Selecting from crystals of space group Fmmm by volume per atom

We search 11 crystals of space group Fmmm for a volume per atom of 10.77 Å³, within 0.80 Å³, calculating one candidate at a time with PBE in VASP 6.6.1. For each candidate, the mean atomic mass is known in advance, as the following table shows.

| candidate | mean atomic mass (u) |
|---|---|
| CrFeB | 39.6 |
| W3Mo4 | 133.6 |
| CsAlTeSe | 91.6 |
| Nd5Mn14B10 | 55.1 |
| Ho2Mn5C4 | 59.3 |
| HfSiGe2Sn4O16 | 45.1 |
| ZnCuSn | 82.5 |
| LaTaN2O | 72.8 |
| VW2Si4Ge2 | 75.1 |
| GaTlTeSe | 120.2 |
| VMo4 | 86.9 |

For crystals of space group Fmmm, earlier results indicate that the mean atomic mass and the volume per atom mostly rise together, with a higher mean atomic mass going with a larger volume per atom. We let this guide the search.

1. We start with ZnCuSn and obtain a volume per atom of 18.97 Å³.
2. That is too high, so the next candidate should have a lower mean atomic mass: Nd5Mn14B10, with 55.1 u, which gives 12.48 Å³.
3. A straight line through the last two results puts the target at a mean atomic mass of about 47.9 u. Of the candidates left, HfSiGe2Sn4O16 comes nearest with 45.1 u, and it gives 11.31 Å³.

We have therefore found the crystal in question and can stop here.